### Adjusting the biaxial strain in the (0001) plane to obtain the required volume per atom in Ta4AlC3 (P6_3/mmc)

For Ta4AlC3 (P6_3/mmc), the biaxial strain in the (0001) plane is sought at which the volume per atom equals 12.561 Å³ within 0.040 Å³. The search uses r2SCAN as implemented in the unnamed code. Only the settings -2.4, -1.2, 0, +1.2 and +2.4 % are available for these runs.

The search begins at +2.4 %, where the value is 13.152 Å³. The value so far is too high. Since stretching a crystal usually gives it more volume, the next setting lies on the side this indicates, and 0 % gives 12.764 Å³. The last two points, joined by a straight line, meet the target at around -1.3 %. Taking the nearest available setting, -1.2 %, the result is 12.576 Å³. The result is within tolerance, which concludes the search.

A summary of the runs, in the order in which they were undertaken, is given in the following table.

| strain (%) | volume per atom (Å³) |
|---|---|
| 2.4 | 13.152 |
| 0 | 12.764 |
| -1.2 | 12.576 |